# The share of Nb replaced by Ti at which Nb (bcc) attains a chosen lattice parameter a

We ask at which share of Nb replaced by Ti the lattice parameter a of Nb (bcc) reaches 3.254 Å, within 0.004 Å, and answer this with MACE-MPA-0 calculations in MACE. Runs are available at 0, 25, 50, 75 and 100 % and at no other settings.

Beginning at 25 %, we find 3.302 Å. The value lies above the target. With only one point we cannot tell the direction, so we tried 50 % next and obtained 3.277 Å.

The linear estimate based on the last two runs is about 73 %. Running at 75 %, the nearest setting on offer, gives 3.256 Å. The result falls within the tolerance, so this setting is the one we keep.